Question: which share of Cl replaced by Br brings the electronic permittivity of LiCl (rock salt) to 2.929, within 0.020? We use r2SCAN calculations in the unnamed code to find out. You can run the calculation at 0, 25, 50, 75 and 100 %, but at no other setting.

The search starts at 50 %, with a result of 3.016. Too high. With only one run, the direction is unknown. So we try 100 % next and get 3.216.

A linear estimate from the last two runs gives about 28 %. The nearest setting available is 25 %. There we get 2.921. We are close enough to 2.929 now, so we stop. In total we made three runs.